**Reaching a target lattice parameter a in ThLi2N2 (P-3) by adjusting the pressure**

The target is a lattice parameter a of 6.25 Å for ThLi2N2 (P-3), with a tolerance of 0.01 Å. Runs with PBEsol in the unnamed plane-wave code are made at different values of the pressure until it is met. No settings other than 0, 3, 6 and 9 GPa can be run.

A first run at 0 GPa gives 6.37 Å. The value so far is too high. It is known that pressure usually shortens the lattice parameters. The next run therefore uses 3 GPa, which gives 6.33 Å. A straight line through the last two runs reaches the target at about 9.0 GPa. The nearest available setting is 9 GPa, which gives 6.25 Å. This result is within the tolerance. No further run is needed.